Among 11 crystals that contain titanium, a crystal with a formation energy of -1.426 eV/atom is sought, within a tolerance of 0.100 eV/atom. Each candidate is calculated in turn, with PBE in Quantum ESPRESSO 7.5.

The mean nearest-neighbour distance of each candidate is known from earlier calculations and is listed below.

| candidate | mean nearest-neighbour distance (Å) |
|---|---|
| Y2TiAlO6 (Fm-3m) | 2.032 |
| TiNb (Pmmn) | 2.748 |
| TiGeO3 (cubic perovskite) | 2.099 |
| ZrTiSi4 (P2_1/m) | 2.538 |
| Ti2VW3N6 (Imm2) | 2.134 |
| Cs3TiF7 (P4/mbm) | 2.327 |
| HfTiC2 (Cmmm) | 2.185 |
| TiO2 (Pbcn) | 1.877 |
| ZrTi3O8 (P-4m2) | 1.981 |
| TiZn2SnO6 (C2/m) | 1.956 |
| Ti3Nb2C2N3 (R3m) | 2.166 |

In earlier work on crystals that contain titanium, crystals with a larger mean nearest-neighbour distance have mostly shown a higher formation energy. The next candidate is chosen with this in mind.

1. For TiGeO3, the first candidate, the calculation gave -1.987 eV/atom.
2. Too low. Following the rule of thumb, HfTiC2 was chosen next for its larger mean nearest-neighbour distance of 2.185 Å, and it gave -0.059 eV/atom.
3. A linear estimate from the last two results placed the target at a mean nearest-neighbour distance of about 2.124 Å. The nearest candidate left was Ti2VW3N6 (2.134 Å), which gave -0.961 eV/atom.

The search ends here without a match. On the results so far and the rule that guided the search, the wanted crystal should have a mean nearest-neighbour distance between 2.099 Å and 2.134 Å, yet none of the untried candidates falls in that range. The closest result was that of Ti2VW3N6, at -0.961 eV/atom.